# PtS (P4_2/mmc): setting the volume per atom by means of the biaxial strain in the (001) plane

The question is at which biaxial strain in the (001) plane the volume per atom of PtS (P4_2/mmc) reaches 18.97 Å³, within 0.02 Å³. Calculations with PET-MAD-S 1.6 in UPET 0.3.1 provide the answer. Calculations are available only at -0.75, 0, +0.75 and +1.5 %, so the search is confined to these settings.

Starting at 0 %, the calculation gives 18.63 Å³. It is known that stretching a crystal usually gives it more volume. As the result so far was too low, the search continued with +1.5 %, yielding 18.96 Å³. That result falls within the tolerance, which brought the search to an end.